This search seeks the share of Au replaced by Pt for which LuZrAu4 (C2/m) has a shear modulus of 48.89 GPa, with a tolerance of 0.70 GPa. Each run is a SevenNet-l3i5 calculation performed in SevenNet 0.13.0. Calculations are available only at the following settings: 25, 50, 75 and 100 %.

The initial setting is 50 %. This gives 42.64 GPa.

The value is too low. Since one run alone does not indicate the direction, a further calculation is performed at 25 %. It yields 35.56 GPa.

A straight line through the last two results reaches the target at about 72 %. The nearest available setting, 75 %, gives 46.06 GPa.

The last two results, joined by a straight line, point to about 88 %. Calculation at the nearest available setting, 100 %, returns 48.57 GPa.

With this result inside the tolerance, the search is complete after four runs.